Screening crystals of space group R-3 that contain oxygen for a given refractive index at 589 nm

Among 8 crystals of space group R-3 that contain oxygen, a crystal with a refractive index at 589 nm of 2.289 is sought, with a tolerance of 0.040. Each candidate is calculated in turn, using HSE06 in VASP.

The minimum direct gap of each candidate is known from earlier calculations. The following table lists these values.

| candidate | minimum direct gap (eV) |
|---|---|
| VCuO3 | 1.803 |
| VAgO3 | 2.902 |
| La2ScAlO6 | 6.195 |
| La2AlGaO6 | 6.005 |
| LiVO3 | 4.191 |
| VAuO3 | 1.575 |
| MgSiO3 | 8.309 |
| Ba2BiSbO6 | 4.003 |

Within crystals of space group R-3 that contain oxygen, earlier results show a trend. Those whose minimum direct gap is larger mostly have a refractive index at 589 nm that is lower. This trend guides which candidate is taken next.

The first calculation is for VAgO3. It yields a refractive index at 589 nm of 2.502. Since the result is too high, LiVO3 is chosen next for its larger minimum direct gap of 4.191 eV. It yields 2.287. The target was 2.289, and this result lies within the tolerance. This crystal is therefore the one that was sought.